## Fe2Co2N (P4/mmm): reaching a target density of states near the Fermi level by varying the biaxial strain in the (001) plane

For Fe2Co2N (P4/mmm), the biaxial strain in the (001) plane is changed until the density of states near the Fermi level comes to 0.997 states/eV per atom, within 0.004 states/eV per atom. Method: PBE. Program: VASP. Runs are available only at -3.6, -2.4, -1.2 and 0 %.

Run 1 at −1.2 % gives 0.925 states/eV per atom. The value is below the target. With one run the direction is not known, so the second run is at 0 %. Result: 0.915 states/eV per atom. The last step went the wrong way. The next run is at −2.4 %, on the other side. It gives 0.957 states/eV per atom. The last step moved toward the target but stopped short. A run further on, at −3.6 %, gives 0.997 states/eV per atom. This meets the target of 0.997 states/eV per atom. No further runs.